Screening crystals that contain aluminium for a given longitudinal speed of sound

Among 13 crystals that contain aluminium, we look for a longitudinal speed of sound of 5.934 km/s, within 0.200 km/s. The longitudinal speed of sound of each candidate is calculated in turn, with PBEsol in VASP.

We do know one thing in advance: the mean atomic mass of each candidate, listed below.

\begin{tabular}{lr}
\hline
candidate & mean atomic mass (u) \\
\hline
Al2CuAgTe4 (I-4) & 92 \\
Al4SbAsP2 (P-42m) & 46 \\
AlInBi2 (P-4m2) & 140 \\
AlNO4 (P2\_1) & 17 \\
Al2Au (CdI2 type) & 84 \\
AlInCO (P6\_3mc) & 42 \\
Al4As3N (P-43m) & 43 \\
AlGa4Sb5 (I-4m2) & 91 \\
AlFe3Co2 (P4/mmm) & 52 \\
AlCo2Ge2 (P-3m1) & 58 \\
Al2InN3 (I-4m2) & 35 \\
ScAl2InN4 (P4/mmm) & 34 \\
AlCuIr (Pmmm) & 94 \\
\hline
\end{tabular}

Earlier results for crystals that contain aluminium suggest a trend: a higher mean atomic mass usually comes with a lower longitudinal speed of sound. The choice of candidates follows this trend.

The search starts at AlInCO, and the longitudinal speed of sound we obtain is 7.033 km/s. That is too high, so we turn to a crystal with a higher mean atomic mass: AlCo2Ge2, with 58 u. It gives 5.907 km/s. This crystal meets the target of 5.934 km/s within the tolerance, so it is the one we were looking for. The search took two runs.